Matching a desired minimum direct gap within a set of crystals that contain magnesium

The question here is which of 13 crystals that contain magnesium has a minimum direct gap of 2.3 eV, within 0.2 eV. The minimum direct gap is calculated with HSE06@PBE in GPAW, one candidate at a time. These calculations start from structures previously relaxed with PBEsol.

Below we list the mean atomic mass of all candidates, which is already known.

```
candidate   structure  mean atomic mass (u)
Mg3Cd5O8           Pm                    48
MgPdF6            R-3                    31
LiMgN            Pnma                    15
Mg2Sn3O8         C2/m                    41
MgZn2CdTe4         Cm                    97
MgSiN2            R3m                    20
MgPbS2          P-4m2                    74
MgGe2SnN4          Cm                    43
MgCdGeSnO6         R3                    42
MgZn2O3         I-4m2                    34
MgZnSi2O6        C2/c                    24
RbKMg2F6       P4/mmm                    29
MgGeN2         Pna2_1                    31
```

Earlier results for crystals that contain magnesium show that those with a higher mean atomic mass mostly have a smaller minimum direct gap. This guides the choice of the next candidate.

The first candidate is MgZn2CdTe4, and its minimum direct gap comes out as 2.0 eV. This is too low, so we turn to a crystal with a lower mean atomic mass: MgPbS2, with 74 u. It gives 2.4 eV. This is the crystal that was sought, so the search ends here.